Finding the strain along [111] under uniaxial stress that gives AlAs (zinc blende) a chosen phonon-limited hole mobility at 300 K across the stress

Which strain along [111] under uniaxial stress gives AlAs (zinc blende) a phonon-limited hole mobility at 300 K across the stress of 142.75 cm²/(V s), within 2.00 cm²/(V s)? We answer this with PBEsol calculations in Quantum ESPRESSO. For the mobility, the bands were fitted to HSE06 in VASP, and the electron–phonon couplings come from a GGA in Quantum ESPRESSO. We restrict the search to -1, -0.5, 0, +0.5 and +1 %, since these are the only settings at which a run is possible.

The first run, at 0 %, gives 188.12 cm²/(V s). The result is above the target. To find the direction, we run at +0.5 % as well, and obtain 248.88 cm²/(V s). If we draw a straight line through the last two results, it hits the target near -0.37 %. At -0.5 %, the nearest setting, we obtain 148.48 cm²/(V s). The value approaches the target but does not reach it. At -1 %, further along, we get 143.39 cm²/(V s). We are now within the tolerance, so no further run is needed. The search takes four runs in total.

The following table gathers each of these runs in the sequence we performed them.

| strain (%) | phonon-limited hole mobility at 300 K across the stress (cm²/(V s)) |
|---|---|
| 0 | 188.12 |
| 0.5 | 248.88 |
| -0.5 | 148.48 |
| -1 | 143.39 |